**Search over biaxial strain in the (111) plane for a target density of MnNi3 (Cu3Au type)**

The aim was to find the biaxial strain in the (111) plane at which the density of MnNi3 (Cu3Au type) reached 8.32 g/cm³, within 0.01 g/cm³. This was determined by calculations with MACE-MPA-0 in MACE. The calculations were restricted to -0.5, 0, +0.5 and +1 %, and no other settings were available.

A first calculation was carried out at 0 % and gave 8.38 g/cm³.

The current value was too high, and because stretching a crystal usually lowers its density, the search turned to the side this implied. At +0.5 % the result was 8.32 g/cm³. The value was within the tolerance, so the search concluded after two runs.